Among 9 films with (10-10) faces, one with a surface energy of 1.182 J/m² is sought. The tolerance is 0.050 J/m². Candidates are calculated one after another with MACE-MPA-0+D3(BJ) in MACE 0.3.16. The mean nearest-neighbour distance of each candidate is known from earlier calculations. The table lists these values.

```
candidate             crystal structure    film  mean nearest-neighbour distance (Å)
ScAl2Ga3N6(10-10)                  P31m   9.7 Å                               1.8839
MgZn5O6(10-10)                     P31m  14.6 Å                               1.9598
Al3In3Sb2AsP3(10-10)               P31m  18.9 Å                               2.4891
Sn3N4(10-10)                     P6_3/m   7.6 Å                               2.0301
YAuO2(10-10)                   P6_3/mmc  12.2 Å                               2.0843
MgZnCdTe3(10-10)                 P6_3mc   3.9 Å                               2.6861
CsICl2(10-10)                      R-3m   5.4 Å                               2.8071
LaCuO2(10-10)                      R-3m   7.8 Å                               1.9000
Sc2GaInO6(10-10)                  P-3m1  11.7 Å                               2.0333
```

Among films with (10-10) faces, a larger mean nearest-neighbour distance mostly goes with a lower surface energy. The search uses this to pick candidates. YAuO2(10-10) is calculated first. It gives 1.029 J/m². The value is below the target. The next candidate should have a smaller mean nearest-neighbour distance. Sn3N4(10-10) has 2.0301 Å, and it gives 1.328 J/m². The value is above the target. The next candidate should have a larger mean nearest-neighbour distance. Sc2GaInO6(10-10) has 2.0333 Å, and it gives 1.103 J/m². The search ends without a match. The results so far place the wanted mean nearest-neighbour distance between 2.0301 Å and 2.0333 Å. None of the untried candidates has a mean nearest-neighbour distance in that range. The closest result is that of Sc2GaInO6(10-10), at 1.103 J/m². The search used three runs in total.